For In4Sb3As (P-4m2), we search for the pressure that yields a maximum zone-centre phonon frequency without LO shift of 207.6 cm⁻¹, allowing a deviation of 1.0 cm⁻¹. Each trial is a calculation with PET-OMAD-S in UPET 0.3.1. A run is possible at each of 0, 1, 2 and 3 GPa, and these are the only settings we can use.

We begin at 0 GPa, where the calculation yields 194.4 cm⁻¹. The first run already used a setting at one end of the available range, and its value came out too low. Only settings on one side of it are therefore left to try, so the search moves on to 2 GPa, which gives 207.6 cm⁻¹. This lies within the tolerance of the target, so the search ends here.